### Search of crystals of space group I4/mmm that contain nitrogen for a wanted minimum direct gap

Among 10 crystals of space group I4/mmm that contain nitrogen, which one reaches a minimum direct gap of 1.0 eV, within 0.1 eV? Candidates are calculated one by one with PBEsol in GPAW.

The table below lists the mean nearest-neighbour distance of each candidate, as known from earlier calculations.

```
candidate	mean nearest-neighbour distance (Å)
YSc2InN4	2.299
Sc2InN3	2.213
Cu2CN2	1.584
Ti2N2O	1.882
Zr2N2O	2.027
Sc3InN4	2.225
Hf2N2O	2.023
Sr2TiI2N2	2.522
Ca2ZnN2	2.045
Ba2ZnN2	2.137
```

The choice is guided by a trend seen in earlier results for crystals of space group I4/mmm that contain nitrogen: a larger mean nearest-neighbour distance mostly goes with a smaller minimum direct gap. I began with Sc2InN3 and got a minimum direct gap of 0.5 eV. With the last result too low, Hf2N2O follows (mean nearest-neighbour distance 2.023 Å, which is smaller), and it gives 2.1 eV. The last two results, joined by a straight line, reach the target at a mean nearest-neighbour distance of about 2.154 Å. So next is Ba2ZnN2, with 2.137 Å, giving 0.4 eV. Drawing a straight line through the last two points, the target sits near a mean nearest-neighbour distance of 2.097 Å. The closest remaining candidate is Ca2ZnN2 at 2.045 Å, which gives 1.0 eV. It falls within the tolerance, so the crystal has been found.